**Finding the biaxial strain in the (0001) plane that gives Al2O3 (R-3c) a chosen volume per atom**

The task is to find the biaxial strain in the (0001) plane at which Al2O3 (R-3c) has a volume per atom of 8.778 Å³, to within 0.030 Å³. The calculations use optB88-vdW in SIESTA. Only the following settings are available for runs: -3.6, -2.4, -1.2 and 0 %.

Starting at 0 %, we find 8.846 Å³. The value so far is too high. Since stretching a crystal usually gives it more volume, the next setting should be -1.2 %. The run at -1.2 % gives 8.684 Å³. No setting meets the target of 8.778 Å³. Its value lies between the results for the neighbouring settings -1.2 % and 0 %, but both miss the tolerance. The nearer one is 0 %, which gives 8.846 Å³. Interpolating linearly between them, the target would be reached at about -0.5 %.